# Search among silver-doped crystals for a given substitution energy

We screen 14 silver-doped crystals for a substitution energy of 11.7 eV, within 0.1 eV, calculating one candidate after another with SevenNet-0 in SevenNet.

Each candidate's distance to the site's neighbours, as obtained in earlier calculations, is given in the table.

| candidate | crystal structure | defect | mean distance to neighbours (Å) |
|---|---|---|---|
| TiFe | CsCl type | Ag-doped, cell of 32 atoms | 2.692 |
| Zr3Ti2Si3 | P6_3/mcm | Ag-doped, cell of 32 atoms | 2.822 |
| Nb3Au2 | I4/mmm | Ag-doped, cell of 25 atoms | 3.058 |
| HfSiO4 | F-43m | Ag-doped, cell of 24 atoms | 1.989 |
| La2Al7Cu | P4mm | Ag-doped, cell of 40 atoms | 2.593 |
| ZnSiN2 | Pna2_1 | Ag-doped, cell of 32 atoms | 2.214 |
| TiNbRu2 | Heusler | Ag-doped, cell of 32 atoms | 2.839 |
| MgCuO2 | P2_1/m | Ag-doped, cell of 32 atoms | 2.380 |
| BaCd11 | I4_1/amd | Ag-doped, cell of 24 atoms | 3.243 |
| Mg3MoN4 | Pmn2_1 | Ag-doped, cell of 32 atoms | 2.343 |
| Co | Fd-3m | Ag-doped, cell of 24 atoms | 2.836 |
| TiSi | Pnma | Ag-doped, cell of 32 atoms | 2.741 |
| Li3Al2Pd3 | Pmm2 | Ag-doped, cell of 32 atoms | 2.766 |
| PbTe | rock salt | Ag-doped, cell of 32 atoms | 3.179 |

In silver-doped crystals, earlier results link a larger distance to the site's neighbours mostly to a lower substitution energy. This trend guides which candidate comes next. Ag-doped La2Al7Cu comes first and gives 0.3 eV. Since the value falls short of the target, Ag-doped HfSiO4 follows, with a smaller distance to the site's neighbours (1.989 Å) and a result of 11.7 eV. This crystal satisfies the target within tolerance and is the one sought.